### Finding the pressure at which ZnO (zinc blende) reaches a given maximum zone-centre phonon frequency without LO shift

I looked for the pressure at which the maximum zone-centre phonon frequency without LO shift of ZnO (zinc blende) comes to 393.10 cm⁻¹, within 1.00 cm⁻¹, using PBEsol in Quantum ESPRESSO. Settings other than 0, 1.5, 3 and 6 GPa cannot be run.

I started at 3 GPa, which gives 401.12 cm⁻¹. That is too high, and one run does not show which way to go, so the second run is at 0 GPa. It gives 385.76 cm⁻¹.

The linear estimate from the last two runs is about 1.4 GPa. The closest setting available is 1.5 GPa, giving 393.52 cm⁻¹. This meets the target of 393.10 cm⁻¹ within the tolerance, and the search stops after three runs.